Which of 11 crystals that contain vanadium has a maximum atomic orbital moment of 0.023 μB, within 0.001 μB? We compute the maximum atomic orbital moment one candidate at a time with r2SCAN+SOC in VASP. Relaxation of the structures was done earlier with r2SCAN.

From earlier calculations, the candidates have the following maximum atomic spin moments:

```
candidate          structure  max. spin moment of an atom (μB)
VIrO4                   Cmmm                             1.017
Ti3VN4                 Pm-3m                             1.610
ZrVN2                 P4/mmm                             1.908
V2CoNi2Si4              P3m1                             0.781
SrVO3       cubic perovskite                             1.014
V3GeS8                  Immm                             1.536
VCo                CsCl type                             1.517
MgVN2                   P3m1                             1.025
VO2                     Pbcn                             1.141
VAu                   P4/nmm                             0.812
VO2                   rutile                             1.115
```

Earlier results for crystals that contain vanadium show that those with a larger maximum atomic spin moment mostly have a larger maximum atomic orbital moment, which guides the choice.

Starting with V2CoNi2Si4, the maximum atomic orbital moment comes out as 0.016 μB.

Below the target, hence VIrO4 next, whose maximum atomic spin moment of 1.017 μB is larger. Result: 0.010 μB.

The result for VIrO4 went against the expected trend, so factors besides the maximum atomic spin moment matter. The search goes on. Since the value is too low, we pick V3GeS8 with its larger maximum atomic spin moment (1.536 μB) and obtain 0.023 μB.

That matches 0.023 μB within tolerance, and this crystal is the one looked for, found after three runs.